Search over biaxial strain in the (0001) plane for a target band gap of Al2GaInO6 (R3)

At which biaxial strain in the (0001) plane does the band gap of Al2GaInO6 (R3) come to 3.07 eV, within 0.02 eV? Runs with PBE in VASP were made to find out. Only the settings -2, -1, 0, +1 and +2 % were available for the runs.

The run at 0 % came first and gave 2.87 eV. Too low so far. One run alone could not show the direction, and a second was made at -2 %, with 3.08 eV. The result fell within the tolerance, and no further runs were needed. By interpolation, 3.07 eV itself corresponded to about -1.90 %.